Search for a target ionisation energy among films that contain arsenic

Among 10 films that contain arsenic, a crystal with an ionisation energy of 7.378 eV, within 0.090 eV, was sought by calculating the ionisation energy of one candidate after another with AM05 in SIESTA. Before the calculations, the structures were relaxed with PBEsol. The candidates and their band gap, as known from earlier calculations, are set out below.

| candidate | crystal structure | film | band gap (eV) |
|---|---|---|---|
| SiGeAs2O(010) | Cc | 6.3 Å | 0.9 |
| In2AsN(11-20) | P3m1 | 7.7 Å | 0.5 |
| Sr2Zn2AsPF2(100) | – | 8 Å, P at the surface | 1.5 |
| AlAs(10-10) | wurtzite | 10.4 Å | 1.6 |
| In6SbAs3P2(10-10) | P31m | 12.9 Å | 1.0 |
| GaInSbAs(11-20) | P3m1 | 6.4 Å | 0.4 |
| Sr2Zn2BiAsF2(100) | – | 8 Å, Bi at the surface | 0.2 |
| Sr2Zn2SbAsF2(100) | – | 8 Å, Sb at the surface | 0.7 |
| SrZnAsF(100) | – | 8 Å, As at the surface | 1.4 |
| CdAs2O6(11-20) | P-31m | 4.9 Å | 2.3 |

Earlier results for films that contain arsenic show that those with a larger band gap mostly have a higher ionisation energy, and this trend guided the choice.

The search begins with In2AsN(11-20), which gives 4.781 eV.

The result lies below the target, and the search moves to a larger band gap. For AlAs(10-10) (1.6 eV) the calculation yields 5.206 eV.

Too low a value calls for a larger band gap, so CdAs2O6(11-20), with 2.3 eV, follows and gives 7.430 eV.

This crystal is therefore the one that was sought, and the search ended there.